For Ag2I3 (R-3c), the pressure is sought at which the volume per atom comes to 27.1 Å³, with a tolerance of 0.3 Å³. The runs are GFN1-xTB calculations performed in tblite 0.8.0. Within the present scheme, calculations are possible exclusively at 0, 2, 4 and 8 GPa.

The search begins at 0 GPa, where the value is 32.3 Å³. The current value is too high. It is known that pressure lowers the volume per atom. The search therefore moves to 4 GPa, which yields 29.6 Å³. A linear estimate from the last two runs gives about 7.7 GPa. Since 8 GPa is the nearest available setting, it is used next, yielding 27.0 Å³. The result is within the tolerance, so the search is complete after three runs.